At which pressure does the lattice parameter b of CdCu4HgSn2Te8 (Amm2) attain 8.6044 Å, within a tolerance of 0.0200 Å? This question is addressed by SOGGA calculations in VASP. Runs could be performed exclusively at 0, 2, 4 and 8 GPa, and no intermediate settings were considered.

An initial calculation at 4 GPa yields 8.5499 Å.

The current value is too low. As pressure usually shortens the lattice parameters, the appropriate next setting is 2 GPa, for which the calculation returned 8.6365 Å. No available setting meets the target of 8.6044 Å within the tolerance. The adjacent settings 2 GPa and 4 GPa bracket it, and the nearer result is that of 2 GPa, namely 8.6365 Å. A straight line between the two results would reach the target near 2.7 GPa.